# Finding the biaxial strain in the (001) plane at which BP (zinc blende) reaches a target c-axis lattice thermal conductivity at 300 K

Goal: find the biaxial strain in the (001) plane that gives BP (zinc blende) a c-axis lattice thermal conductivity at 300 K of 329.1 W/(m K), to within 9.0 W/(m K). Method: PET-OMat-S in UPET 0.3.1. Runs are possible only at -2.4, -1.2, +1.2 and +2.4 %.

The search begins at +1.2 %, where the value is 370.9 W/(m K). The value is too high. We do not yet know the direction, so we try +2.4 %. This gives 327.2 W/(m K). This meets the target of 329.1 W/(m K). The search took two runs. An exact value of 329.1 W/(m K) would need about +2.35 %, by interpolation between the runs.